Using GPAW with PBEsol, we determined which strain along [100] under uniaxial stress brings the minimum direct gap of Si3Ge3N8 (Pm) to 3.304 eV, allowing a deviation of 0.007 eV. Runs are available at -1.5, -0.75, 0, +0.75 and +1.5 % and at no other settings.

The initial setting of 0 % results in 3.388 eV. This is too high, and since a single run does not indicate which direction to take, a second run was performed at -0.75 %. It gives 3.416 eV. From the last two runs, a linear estimate puts the target at approximately +2.25 %. At +1.5 %, the closest available setting, the value is 3.301 eV. This meets the target of 3.304 eV: at +1.5 %, the value is 3.301 eV. In total, three runs were required.

A full record of the runs, in the order in which they were made, is given below.

```
strain (%)  minimum direct gap (eV)
0                             3.388
-0.75                         3.416
1.5                           3.301
```